## A search over the thickness of a film with (0001) faces for a chosen minimum direct gap of SiO2 (P3_221)

We determine, through calculations with PBE in Quantum ESPRESSO 7.5, the thickness of a film with (0001) faces at which the minimum direct gap of SiO2 (P3_221) equals 3.639 eV within 0.010 eV. Runs were possible at 5.5, 7.4, 9.2 and 11 Å and at no other settings, which limits the question to these points.

At 7.4 Å, the initial run gives 3.537 eV.

This is too low, and a single run does not show which way to go, so a second run is made at 9.2 Å. It gives 3.634 eV. The value is therefore acceptable, and the search concludes after two runs in total.